We look among 12 crystals that contain gallium for one whose band gap is 1.993 eV, to within 0.100 eV. Each candidate is calculated separately with G0W0@PBE in VASP. Structure relaxation was done separately, with PBEsol.

Each candidate with its mean atomic mass, which we already have:

```
candidate   structure  mean atomic mass (u)
GaInP2N4O2         P1                    33
Ga3As2P          P3m1                    65
AlGa4InN6        P3m1                    42
Y2GaInO6        P-6m2                    46
ScGa2InO6       P-3m1                    40
AlGaInN3         P2_1                    42
AlGaCO         P6_3mc                    31
LaAlGa2O6          R3                    40
Y2GaInN4         P2/m                    52
GaIn3As2P2       Amm2                    78
Ga3AsP2         I-4m2                    58
Sc2GaInO6       P-3m1                    37
```

Earlier results on crystals that contain gallium link the two properties. Where the mean atomic mass is higher, the band gap is mostly smaller, and this guides which candidate to try.

1. Starting with Y2GaInN4, we get a band gap of 2.385 eV.
2. Too high. So next a crystal with a higher mean atomic mass: Ga3AsP2, whose mean atomic mass is 58 u. It gives 1.972 eV.

So this is the crystal we were looking for.